Which of 16 crystals that contain platinum has a degree of spin polarisation near the Fermi level of 43.39 %, within 2.00 %? We answer this by calculating the degree of spin polarisation near the Fermi level with WC in Quantum ESPRESSO, one candidate after the other. The crystal structures were relaxed beforehand with PBEsol, a different method from the one used for these values.

The table below lists the mean atomic mass of each candidate, which is already known.

| candidate | mean atomic mass (u) |
|---|---|
| Fe3Pt (Cu3Au type) | 91 |
| Ni3Pt (Cmmm) | 93 |
| MnCoPdPt (P4mm) | 104 |
| Fe2CoPt (Cmmm) | 91 |
| FePt (P4/mmm) | 125 |
| Ni2PdPt (C2/m) | 105 |
| CoCuPtRu (P4mm) | 105 |
| CoPtIrRu (P4mm) | 137 |
| FeNiPt (Imm2) | 103 |
| Fe6NiPt (P4/mmm) | 74 |
| CoPtRhRu (P4mm) | 114 |
| CoCu4Pt (R-3m) | 85 |
| CoNiPtRu (P4mm) | 103 |
| Fe5Pd4Pt (P4/mmm) | 90 |
| Fe2PdPt (Cmmm) | 103 |
| FeCoPt2 (Pmmm) | 126 |

For crystals that contain platinum, earlier results suggest that the degree of spin polarisation near the Fermi level is mostly lower when the mean atomic mass is higher. The choice of candidates follows this trend.

The search begins with CoPtIrRu, whose degree of spin polarisation near the Fermi level is 29.68 %. The result is below the target. We move to a crystal with a lower mean atomic mass, FePt at 125 u, and obtain 37.00 %. The linear estimate from the last two results is a mean atomic mass of about 115 u. We take CoPtRhRu, the nearest candidate left with 114 u, and obtain 25.46 %. With CoPtRhRu, the value moved away from the target instead of toward it. The mean atomic mass alone does not decide the outcome, and we continue. Since the value is too low, we pick FeNiPt, whose mean atomic mass is lower at 103 u. The calculation gives 43.50 %. This crystal therefore meets the target of 43.39 %, and the search is complete after four runs.